Finding the biaxial strain in the (001) plane that gives TiMoN (I-4m2) a desired in-plane stress

At which biaxial strain in the (001) plane does the in-plane stress of TiMoN (I-4m2) come to -5.860 GPa, within 0.500 GPa? We settle this by calculations with PET-OMat-S in UPET. Calculations are available only at the following settings: -1.6, -0.8, +0.8 and +1.6 %.

We begin at +0.8 % and obtain 2.392 GPa. The value so far is too high. Since more stretching needs more tensile stress, the next setting to try is -0.8 %, which gives -2.761 GPa. Drawing a straight line through the two most recent results, the target lies at roughly -1.76 %. At the nearest setting, -1.6 %, the result is -6.091 GPa. That is close enough to the target of -5.860 GPa, and the search stops.

The following table gathers the runs described in this section, arranged in the order in which they were performed.

| strain (%) | in-plane stress (GPa) |
|---|---|
| 0.8 | 2.392 |
| -0.8 | -2.761 |
| -1.6 | -6.091 |